Calculations with PET-MAD-S 1.6 in UPET are made for one candidate after another, to find which of 11 crystals of the Cu3Au type has a density of 3.327 g/cm³ within 0.400 g/cm³. Known values of the mean atomic mass for the candidates are as follows.

```
candidate	mean atomic mass (u)
NaPb3	161.1
CaIn3	96.1
Cu3Au	96.9
AlPt3	153.1
TiAl3	32.2
BaIn3	120.4
BaSn3	123.4
SrIn3	108.0
CuAu3	163.6
AgPb3	182.4
MgIn3	92.2
```

Within crystals of the Cu3Au type, earlier data show that crystals with a higher mean atomic mass mostly also have a higher density. This is used to direct the search.

1. First, SrIn3 is calculated, giving 6.438 g/cm³.
2. This is too high, so a crystal with a lower mean atomic mass is taken next: CaIn3, whose mean atomic mass is 96.1 u. It gives 6.247 g/cm³.
3. The result exceeds the target, so the search turns to a lower mean atomic mass. With MgIn3, whose mean atomic mass is 92.2 u, the value is 6.360 g/cm³.
4. The result for MgIn3 does not follow the rule of thumb and lies further from the target. Factors other than the mean atomic mass must matter, so the search is continued. As the value is above the target, TiAl3 is tried next, having a lower mean atomic mass (32.2 u). It yields 3.447 g/cm³.

This lies within the tolerance of the target, and the crystal is the one looked for. The search ends after four runs.